Calculations with SevenNet-l3i5, run in SevenNet 0.13.0, are used here to find which of 17 crystals of space group P-3m1 has a mean nearest-neighbour distance of 3.111 Å, within a tolerance of 0.040 Å, testing one candidate at a time. The mean atomic mass of every candidate is already known and is listed in the table below.

| candidate | mean atomic mass (u) |
|---|---|
| BaMg2Bi2 | 120.78 |
| CuAu2Ge3 | 112.56 |
| Au3Bi2PS6 | 102.68 |
| Nb2SiN3 | 42.65 |
| LaLuAl2O6 | 46.38 |
| LaAl2Ga2 | 66.46 |
| NiPd | 82.56 |
| ScAl2N3 | 23.49 |
| SrZn2Sb2 | 92.38 |
| Sc2O3 | 27.58 |
| LiMg2Au | 63.13 |
| Cr3NiAs4 | 64.30 |
| TiAl | 37.42 |
| Fe2Pt | 102.26 |
| Ba3MgNb2O9 | 51.07 |
| Pb6Te5Se | 163.35 |
| KAgBr2 | 76.69 |

For crystals of space group P-3m1, earlier results suggest a useful rule: where the mean atomic mass is higher, the mean nearest-neighbour distance is mostly larger too. This helps decide which candidate to try.

For Cr3NiAs4, tried first, the mean nearest-neighbour distance is 2.489 Å.

Too low, so we move to a higher mean atomic mass. The choice is BaMg2Bi2, whose mean atomic mass is 120.78 u, and its result is 3.111 Å.

The target of 3.111 Å has now been reached closely enough, and this crystal ends the search after two runs.